For Si2Ge (Imma), we ask which pressure gives a lattice parameter b of 11.568 Å, with a tolerance of 0.010 Å, and answer it with PET-OMat-S runs in UPET. Runs can be performed at 0, 1.5, 3, 4.5 and 6 GPa, but not at any intermediate setting.

The first calculation, at 0 GPa, yields 11.776 Å.
The value we have is too high, and pressure usually shortens the lattice parameters. This places the next run at 3 GPa, which returns 11.636 Å.
A straight line through the last two runs reaches the target at about 4.5 GPa. The nearest available setting, 4.5 GPa, gives 11.573 Å.
That result meets the target of 11.568 Å within the tolerance, and we stop after three runs.